The question is which strain along [0001] under uniaxial stress brings the mean nearest-neighbour distance of GaInSb2 (R3m) to 2.725 Å, within 0.002 Å. Each run uses PBE in VASP. The search is limited to runs at -2.4, -1.2, 0, +1.2 and +2.4 %.

Starting at 0 % gives 2.741 Å. The value so far is too high. Since stretching a crystal usually moves its atoms apart, the next run uses -2.4 %, which gives 2.724 Å. This is within tolerance of the target, 2.725 Å, and the search ends after two runs.